### A target defect formation energy among point defects in crystals that contain gallium

Here we have 9 point defects in crystals that contain gallium, and we want the one whose defect formation energy is 3.279 eV, give or take 0.100 eV. The defect formation energy of each candidate gets calculated with r2SCAN in GPAW, one after the other. Earlier calculations have the outward shift of the neighbours for all the candidates, listed below.

\begin{tabular}{lrrr}
\hline
candidate & crystal structure & defect & mean outward shift of neighbours (Å) \\
\hline
Li2GaRh & F-43m & Li vacancy (next to 4 Ga and 4 Li), cell of 31 atoms & -0.15 \\
Al3GaSbAs3 & R3m & As-on-Al antisite, cell of 32 atoms & 0.12 \\
GaInAs2 & R3m & In-on-Ga antisite, cell of 28 atoms & 0.13 \\
GaB2As3 & Imm2 & As vacancy (3-fold site), cell of 29 atoms & 0.04 \\
AlGa2As3 & Cmc2\_1 & Al-on-As antisite (next to 1 Al and 3 Ga), cell of 24 atoms & 0.05 \\
AlGa4As5 & Cm & As vacancy (site 3 of 5), cell of 29 atoms & -0.22 \\
AlGa7As8 & Pm & As vacancy (site 6 of 6), cell of 31 atoms & -0.20 \\
Li2Ga2SiGe & P-4m2 & Si vacancy, cell of 23 atoms & 0.12 \\
GaRu & CsCl type & Ru vacancy, cell of 31 atoms & -0.01 \\
\hline
\end{tabular}

Because earlier results for point defects in crystals that contain gallium show a larger outward shift of the neighbours mostly paired with a lower defect formation energy, the outward shift of the neighbours guides which candidate to try.

Starting with the Ru vacancy in GaRu, we get a defect formation energy of 0.680 eV. This undershoots. The search turns to the As vacancy in AlGa4As5, whose outward shift of the neighbours is smaller at −0.22 Å. The result is 3.936 eV. A linear estimate from the last two results suggests an outward shift of the neighbours of roughly −0.18 Å. The nearest remaining candidate is the As vacancy in AlGa7As8, with −0.20 Å, and it gives 3.797 eV. That is too high, so a crystal with a larger outward shift of the neighbours comes next: the Li vacancy in Li2GaRh, with an outward shift of the neighbours of −0.15 Å. It gives 0.983 eV. Between −0.20 Å and −0.15 Å: that's the outward shift of the neighbours the wanted crystal should have, judging by the results and the rule we followed. Unfortunately, none of the untried candidates has an outward shift of the neighbours in that interval, so there's nothing left to pick. Of the four runs we made, the one that got nearest was for the As vacancy in AlGa7As8, at 3.797 eV.